### A crystal with a chosen density of states near the Fermi level among crystals of two elements

To identify which of 9 crystals of two elements has a density of states near the Fermi level of 0.05 states/eV per atom within 0.01 states/eV per atom, we calculate the candidates one at a time with LDA+U in VASP 6.6.1.

The table below lists the mean nearest-neighbour distance of each candidate from earlier calculations.

| candidate | mean nearest-neighbour distance (Å) |
|---|---|
| LuIn3 (Cu3Au type) | 3.159 |
| LaIn3 (Cu3Au type) | 3.293 |
| MoO2 (P4_2/mnm) | 1.979 |
| GdP (rock salt) | 2.815 |
| MgIn3 (Cu3Au type) | 3.190 |
| WO2 (P4_2/mnm) | 1.958 |
| GdAs (rock salt) | 2.885 |
| CdO (rock salt) | 2.328 |
| GdIn3 (Cu3Au type) | 3.207 |

Among crystals of two elements, a larger mean nearest-neighbour distance mostly goes with a higher density of states near the Fermi level in earlier results. We use this trend to choose the next candidate. For GdP, the first candidate, we obtain a density of states near the Fermi level of 0.13 states/eV per atom. This is too high, so we turn to a crystal with a smaller mean nearest-neighbour distance: MoO2, with 1.979 Å, gives 0.05 states/eV per atom. This crystal meets the requirement, and no further candidates need checking.